The question is which of 10 crystals of space group R-3m has an elastic constant C11 of 121 GPa, within 3 GPa. The elastic constant C11 is calculated for one candidate at a time with PBEsol in VASP 6.6.1.

For reference, mean nearest-neighbour distance is listed below for all candidates, taken from calculations made earlier.

```json
[
  {"candidate": "GaAlAs2", "mean nearest-neighbour distance (Å)": 2.634},
  {"candidate": "NaCu3O2", "mean nearest-neighbour distance (Å)": 1.882},
  {"candidate": "Sn2TeS", "mean nearest-neighbour distance (Å)": 2.954},
  {"candidate": "K4HgAs2", "mean nearest-neighbour distance (Å)": 2.980},
  {"candidate": "LaCuSe2", "mean nearest-neighbour distance (Å)": 2.415},
  {"candidate": "GaAs", "mean nearest-neighbour distance (Å)": 2.456},
  {"candidate": "Cu3AuO2", "mean nearest-neighbour distance (Å)": 1.869},
  {"candidate": "BaSnS2", "mean nearest-neighbour distance (Å)": 3.006},
  {"candidate": "Ca2SbI", "mean nearest-neighbour distance (Å)": 3.145},
  {"candidate": "NaTaN2", "mean nearest-neighbour distance (Å)": 2.200}
]
```

The candidates were chosen with the help of a trend seen in earlier results for crystals of space group R-3m: where the mean nearest-neighbour distance is larger, the elastic constant C11 is mostly lower.

A first calculation for NaTaN2 yields 429 GPa. The result is above the target. Ca2SbI, whose mean nearest-neighbour distance is larger (3.145 Å), is calculated next, and 54 GPa is obtained. Fitting a straight line to the last two results gives a mean nearest-neighbour distance of about 2.976 Å. So K4HgAs2 is next, at 2.980 Å. Its result is 29 GPa. For K4HgAs2, the value moved away from the target, contrary to the rule of thumb. The mean nearest-neighbour distance is therefore not the only factor, and the search goes on. With the result below the target, GaAlAs2 is calculated next, as its mean nearest-neighbour distance of 2.634 Å is smaller. This yields 112 GPa. The linear estimate from the last two results is a mean nearest-neighbour distance of about 2.596 Å. The remaining candidate nearest to that is GaAs, at 2.456 Å, and it gave 121 GPa. With this, the sought crystal is found, and no further candidates were calculated.